Using the unnamed code with PBEsol, we change the uniaxial strain along y for ZrSiO4 (I4_1/amd) until its volume per atom lies within 0.06 Å³ of 10.69 Å³. Runs can be done only at -3.67, -0.79, -0.5 and 0 %.

A first calculation at 0 % yields 10.90 Å³. The current result is too high. Because stretching a crystal usually gives it more volume, the step goes to -0.5 %. It gives 10.85 Å³. From a straight line through the last two points, the target lies at about -2.10 %. At -0.79 %, the nearest available setting, the run gives 10.82 Å³. The change helped but was not enough. At -3.67 %, further along, the result is 10.50 Å³. Between the neighbouring settings -3.67 % and -0.79 % the result passes 10.69 Å³, yet both miss the tolerance. The nearer is -0.79 % at 10.82 Å³, and interpolating between them gives roughly -1.96 %.